This search looked for the share of Si replaced by Ge at which Si2N2O (Cmc2_1) had a density of 3.72 g/cm³, within 0.09 g/cm³. All runs used MS1 in VASP. Runs were limited to 0, 25, 50, 75 and 100 %, and the answer was sought among these settings only.

The first run, at 100 %, gave 4.58 g/cm³. The opening run sat at one end of the range of settings, and its result was too high. That left settings on one side only, and the run at 50 % that followed gave 3.75 g/cm³. With this result inside the tolerance, the search was complete after two runs.